For CsMgCl3 (P6_3/mmc), the biaxial strain in the (0001) plane is sought at which the minimum direct gap equals 6.723 eV within 0.010 eV. The search uses HSE06 as implemented in VASP 6.6.1. Prior to these calculations, all structures had been relaxed using PBE. Runs may be carried out at -4.5, -3, -1.5 and 0 %, and at no other settings.

At 0 %, the starting point, the result is 6.484 eV. The first run was made at one end of the range of settings, and its value came out too low. Only settings on one side of it therefore remain, so -3 % was run next, giving 6.653 eV.

On a linear estimate from the two most recent runs, the target lies near -4.2 %. A run at -4.5 %, the nearest available setting, gives 6.728 eV. This is within tolerance of the target, so the search ends here.

The table below gives each of the runs described above, in the order in which they were completed.

| strain (%) | minimum direct gap (eV) |
|---|---|
| 0 | 6.484 |
| -3 | 6.653 |
| -4.5 | 6.728 |